### Band gap across crystals of space group P4mm: search for a target value

The task was to identify, among 10 crystals of space group P4mm, a crystal with a band gap of 1.194 eV ± 0.050 eV. I calculated candidates one by one using r2SCAN in VASP 6.6.1. The mean nearest-neighbour distance of each candidate is known from earlier calculations and is listed below.

| candidate | mean nearest-neighbour distance (Å) |
|---|---|
| MgSn2Pb2Te5 | 3.112 |
| Mn2AlGaSn2 | 2.692 |
| Y2ScInN4 | 2.287 |
| Mg2ZnCdO4 | 2.086 |
| HgSn2Pb2Te5 | 3.099 |
| SrHfSb2Se2 | 2.872 |
| ScGa2InN4 | 2.069 |
| Sr2Cu2SeOF2 | 2.381 |
| Sr2Cu2SeSF2 | 2.447 |
| Ni3Ag3Sn2 | 2.657 |

Earlier results for crystals of space group P4mm show that those with a larger mean nearest-neighbour distance mostly have a smaller band gap. I use this to guide the choice. I started with SrHfSb2Se2 and obtained 0.000 eV. Since the value falls short of the target, I took Y2ScInN4, whose mean nearest-neighbour distance is smaller at 2.287 Å. The result was 0.852 eV. The result is below the target. Next came Mg2ZnCdO4, with a smaller mean nearest-neighbour distance of 2.086 Å, which gave 1.184 eV. With this result inside the tolerance, I have found the crystal, after three runs.